Solution: picking one of the crystals of space group I4mm with a set Young's modulus

From 8 crystals of space group I4mm, find one with a Young's modulus of 52.8 GPa, to within 10.0 GPa. Candidates are calculated singly with PET-OMAD-S in UPET.

Given data: the volume per atom of every candidate, taken from earlier calculations.

| candidate | volume per atom (Å³) |
|---|---|
| ZrHfTiN3 | 10.9 |
| NaYZnN2 | 14.9 |
| Pt6BiSb | 17.0 |
| Sr4H4Br3Cl | 20.3 |
| Hf2NbC2N | 11.5 |
| Sr4H4BrCl3 | 19.3 |
| CuAgRu | 13.8 |
| HfTi3Ge2 | 16.6 |

Among crystals of space group I4mm, a larger volume per atom has mostly gone with a lower Young's modulus in earlier results, so the search uses this as a guide. The search begins with HfTi3Ge2, which gives 147.6 GPa. The result lies above the target, so Sr4H4BrCl3, whose volume per atom is larger at 19.3 Å³, is tried. It gives 60.7 GPa. Since this result meets the target within the tolerance, this crystal is the answer.